Among 12 lead-doped crystals, we look for a substitution energy of 6.96 eV, within 0.10 eV. Calculations with PBEsol in Quantum ESPRESSO handle one candidate at a time.

The following table shows the distance to the site's neighbours of each candidate. These values come from earlier calculations.

| candidate | crystal structure | defect | mean distance to neighbours (Å) |
|---|---|---|---|
| InAlN2 | R3m | Pb-doped, cell of 28 atoms | 2.3138 |
| GaN | wurtzite | Pb-doped, cell of 36 atoms | 2.2368 |
| SrLaAlO4 | I4mm | Pb-doped, cell of 35 atoms | 2.2119 |
| Na2TaO3 | C2/m | Pb-doped, cell of 36 atoms | 2.4877 |
| MgVCrO4 | Imma | Pb-doped, cell of 28 atoms | 2.3297 |
| Ga3AlN4 | P-43m | Pb-doped, cell of 32 atoms | 2.2279 |
| Al2GaInO6 | R3 | Pb-doped, cell of 40 atoms | 2.3088 |
| ScInN2 | P4/mmm | Pb-doped, cell of 32 atoms | 2.4369 |
| ScAlO3 | R32 | Pb-doped, cell of 40 atoms | 2.2907 |
| ScN | rock salt | Pb-doped, cell of 32 atoms | 2.3075 |
| LiIO3 | P6_3 | Pb-doped, cell of 30 atoms | 2.4463 |
| Ti2InN | P6_3/mmc | Pb-doped, cell of 32 atoms | 3.0100 |

Past calculations on lead-doped crystals point to a trend. A larger distance to the site's neighbours mostly comes with a lower substitution energy. This guides the choice of candidates.

1. The first candidate is Pb-doped LiIO3. Its substitution energy comes out at 4.47 eV.
2. The result is too low. The next pick is Pb-doped SrLaAlO4, with a smaller distance to the site's neighbours of 2.2119 Å. It returns 8.76 eV.
3. Following a straight line through the last two points leads to a distance to the site's neighbours of about 2.3102 Å. Among the remaining crystals, Pb-doped Al2GaInO6 is closest, at 2.3088 Å. It yields 6.99 eV.

That result is close enough to the target of 6.96 eV. The search ends with this crystal.